A search of crystals of three elements by maximum zone-centre phonon frequency without LO shift

The goal is to find which of 16 crystals of three elements has a maximum zone-centre phonon frequency without LO shift of 310.29 cm⁻¹, within 20.00 cm⁻¹. The maximum zone-centre phonon frequency without LO shift is calculated with PBEsol in the unnamed code, one candidate at a time.

The next table shows one value per candidate. It is the volume per atom, taken from earlier calculations.

```
candidate,volume per atom (Å³)
CrAg2O4 (Cmcm),13.44
Sc4AlN5 (Immm),10.63
CuBiO2 (R-3m),17.06
MnNiSn (P6_3/mmc),14.36
Cs2Pb2O3 (R-3m),26.74
TaNbN2 (P4/mmm),10.49
AlGa3Sb4 (P3m1),28.66
Pt2SeS (P-6m2),17.29
MgSn2Bi2 (R-3m),29.29
InAuTe2 (R3m),32.72
YNbO4 (P-4m2),11.27
K2Na3Br5 (I4/mmm),29.99
PdRuGe (half-Heusler),15.61
Ti3NbGe2 (I4mm),15.85
Ce2ZrS6 (P-3m1),21.48
MnSnO3 (R3c),11.69
```

Among crystals of three elements, a larger volume per atom mostly goes with a lower maximum zone-centre phonon frequency without LO shift. This is known from earlier results. It helps us choose the next candidate.

First, Cs2Pb2O3 is calculated. The result is 614.93 cm⁻¹. The value lies above the target. A crystal with a larger volume per atom is therefore next. This is K2Na3Br5, at 29.99 Å³. The result is 190.11 cm⁻¹. A linear estimate from the last two results gives a volume per atom of about 29.07 Å³. The closest remaining candidate is MgSn2Bi2, at 29.29 Å³. Its result is 156.03 cm⁻¹. The rule of thumb did not work for MgSn2Bi2. Its result moved away from the target. Clearly, the volume per atom is not the only factor. The search goes on. Since the value is too low, the search moves to a smaller volume per atom. The next candidate is AlGa3Sb4, with 28.66 Å³. It gives 318.12 cm⁻¹. The result lies within the tolerance. This crystal is the answer, found after four runs.